To determine the biaxial strain in the (0001) plane at which AlPO4 (P3_121) attains a volume per atom of 13.599 Å³, within 0.040 Å³, a series of PBEsol calculations was carried out in VASP 6.6.1. Calculations are available only at -1.6, -0.8, 0, +0.8 and +1.6 %, so the search is confined to these settings.

Starting at 0 %, the calculation gives 13.201 Å³.

Because stretching a crystal usually gives it more volume, a result that is too low points to the side of the range where +0.8 % lies, and the run at that setting gave 13.380 Å³.

From the last two runs, a linear estimate puts the target at roughly +1.78 %. The closest setting that can be used is +1.6 %, where the value is 13.581 Å³.

This lies within the tolerance, and the search ended there.